### Selecting from crystals of two elements a crystal with a chosen longitudinal speed of sound

The task is to find which of 8 crystals of two elements has a longitudinal speed of sound of 3.024 km/s, within 0.080 km/s. The longitudinal speed of sound is calculated with PET-OMAD-S in UPET, one candidate at a time.

Earlier calculations give the mean nearest-neighbour distance of every candidate. These values are collected in the following table.

<table>
<tr><th>candidate</th><th>structure</th><th>mean nearest-neighbour distance (Å)</th></tr>
<tr><td>Al2Os</td><td>I4/mmm</td><td>2.602</td></tr>
<tr><td>VW</td><td>Fd-3m</td><td>2.654</td></tr>
<tr><td>LiCu2</td><td>CdI2 type</td><td>2.538</td></tr>
<tr><td>Cu2As</td><td>P4/nmm</td><td>2.449</td></tr>
<tr><td>Si7Ge</td><td>Amm2</td><td>2.356</td></tr>
<tr><td>Ti4W5</td><td>P-3m1</td><td>2.649</td></tr>
<tr><td>TaNb</td><td>P2_1/m</td><td>2.814</td></tr>
<tr><td>Ag2Te</td><td>Cmce</td><td>2.845</td></tr>
</table>

Among crystals of two elements, a larger mean nearest-neighbour distance has mostly gone together with a lower longitudinal speed of sound in earlier results, and the search makes use of this. We begin with Ti4W5 and obtain 4.203 km/s. Too high. Following the rule of thumb, we choose TaNb, whose mean nearest-neighbour distance of 2.814 Å is larger, and find 3.850 km/s. The result lies above the target. We therefore turn to a crystal with a larger mean nearest-neighbour distance, namely Ag2Te (2.845 Å), and obtain 2.991 km/s. Its result lies within the tolerance of the target, so this is the crystal sought, found after three runs.